The question is which of 10 crystals that contain indium reaches a mean nearest-neighbour distance of 2.8210 Å, within 0.0300 Å. Each candidate is calculated in turn, with WC in Quantum ESPRESSO 7.5.

The mean atomic mass is already known for each candidate:

| candidate | structure | mean atomic mass (u) |
|---|---|---|
| InBO3 | R-3c | 35 |
| Li2InPt | F-43m | 81 |
| Li2InAg | F-43m | 59 |
| Sc2GaInN4 | Cmmm | 41 |
| ZnIn4CdO8 | F-43m | 55 |
| InP | zinc blende | 73 |
| Li2InPd | F-43m | 59 |
| InAlN2 | R-3m | 42 |
| ScInO3 | R-3 | 42 |
| Li2InNi | F-43m | 47 |

For crystals that contain indium, earlier results link mean atomic mass and mean nearest-neighbour distance. A higher mean atomic mass mostly comes with a larger mean nearest-neighbour distance. The choice below follows this.

First candidate: ScInO3. Its mean nearest-neighbour distance comes out at 2.0726 Å. This is too low. The next choice is Li2InAg, whose mean atomic mass is higher, at 59 u. It gives 2.8133 Å. The run for Li2InAg gives 2.8133 Å. The target is met. Total: two runs.